At which share of Ca replaced by Mg does the volume per atom of CaF2 (fluorite) reach 14.075 Å³, within 0.200 Å³? Calculations with PBE in VASP 6.6.1 answer this. The calculations can be done at 0, 25, 50, 75 and 100 % only.

At 75 %, the first run yields 11.257 Å³. The value is too low. A single run gives no direction, so we try 50 %. The result is 12.155 Å³.

The value moved the right way but has not reached the target. We continue to 25 %. It yields 13.062 Å³. The direction was right, the step too short. A run at 0 % goes further and gives 13.983 Å³. The value falls within the tolerance. The search took four runs in all.